## Finding the strain along [010] under uniaxial stress that gives Mo4Se7S (Cm) a chosen minimum direct gap

For Mo4Se7S (Cm), which strain along [010] under uniaxial stress gives a minimum direct gap of 1.094 eV, within 0.004 eV? We answer this with calculations in VASP, using PBE+D3(BJ). Calculations can be run only at the following settings: -1.6, -0.8, 0, +0.8 and +1.6 %.

A first calculation at −0.8 % yields 1.116 eV. The value is too high. A single run cannot tell us in which direction to move, so we try +0.8 % next, which gives 1.162 eV. A linear estimate from the last two runs puts the target at roughly −1.57 %. We therefore run at −1.6 %, the closest available setting, and obtain 1.095 eV. That is close enough to the target to count, and the search ends here.